You vary the biaxial strain in the (001) plane for Ti2N (I4_1/amd) until its density comes to 4.903 g/cm³ within 0.010 g/cm³. The calculations run in the unnamed plane-wave code with r2SCAN. You can run the calculation only at -1, 0, +1 and +2 %.

At +1 %, the first calculation yields 4.763 g/cm³. The current value is too low. From physics we know that stretching a crystal usually lowers its density, so 0 % is the sensible next choice. It yields 4.830 g/cm³.

Drawing a straight line through the last two results puts the target near -1.1 %. The run at -1 %, the nearest setting, gives 4.900 g/cm³. This lies within the tolerance, so the search stops.